The question addressed here is what strain along [001] under uniaxial stress gives BeS (zinc blende) a maximum zone-centre phonon frequency without LO shift of 574.7 cm⁻¹, allowing a deviation of 0.6 cm⁻¹. It is answered by calculations with r2SCAN in the unnamed code. The available settings are limited to -3, -2, -1 and 0 %.

The value obtained at -2 %, the starting point, is 571.9 cm⁻¹. The value is too low. To establish which way to move, a further run is made at 0 %, with the result 564.0 cm⁻¹. A linear estimate from the last two results places the target near -2.7 %, so the next run is made at -3 %, yielding 575.0 cm⁻¹. The tolerance is satisfied with this run, which concludes the search after three runs.